Among 11 crystals that contain aluminium, we search for one with a band gap of 1.219 eV within 0.060 eV, calculating each candidate separately with PBE in Elk. Structural relaxation was not part of these runs: it had been done before with LDA. The table gives the known mean atomic mass of the candidates.

```
candidate          mean atomic mass (u)
Al3AsP2 (Imm2)                     36.3
Al3As2P (P3m1)                     43.6
Al3As2P (I-4m2)                    43.6
Al6As5P (P3m1)                     47.3
AlCo (CsCl type)                   43.0
Ta6AlAg (Pm-3)                    152.6
Al6SbAs5 (P3m1)                    54.9
AlP (zinc blende)                  29.0
Al2NiRu (P4/mmm)                   53.4
Al2AsP (P-4m2)                     40.0
AlNi (CsCl type)                   42.8
```

Among crystals that contain aluminium, earlier results show that the band gap is mostly smaller where the mean atomic mass is higher. This rule guides the search. A first calculation on AlCo returns 0.000 eV. To bring the value up, the next candidate has a lower mean atomic mass: AlP (29.0 u). It returns 1.562 eV. A straight line through the last two results puts the target at a mean atomic mass of about 32.1 u. Of the remaining candidates, Al3AsP2 (36.3 u) comes nearest and gives 1.441 eV. To bring the result down, the search picks a crystal with a higher mean atomic mass: AlNi (42.8 u). It gives 0.000 eV. Too low, then. Next is Al2AsP, whose mean atomic mass of 40.0 u is lower, and it yields 1.204 eV. Since this crystal meets the target, the search is complete after five runs.